For Hf2TiTe3Se3 (single layer) we ask which biaxial strain in its plane gives a mean nearest-neighbour distance of 2.7033 Å within 0.0005 Å. The answer comes from a series of PBE calculations carried out in VASP. The available settings are 0, +0.5, +1 and +1.5 %, and no others can be used for a run.

At 0 %, the starting point, the result is 2.6966 Å.

The value so far is too low. Since stretching a crystal usually moves its atoms apart, the next run uses +0.5 %, which gives 2.6999 Å.

The linear estimate from the two latest results is about +1.02 %. The closest setting to that is +1 %, which gives 2.7033 Å.

Since this lies within the tolerance, we stop here.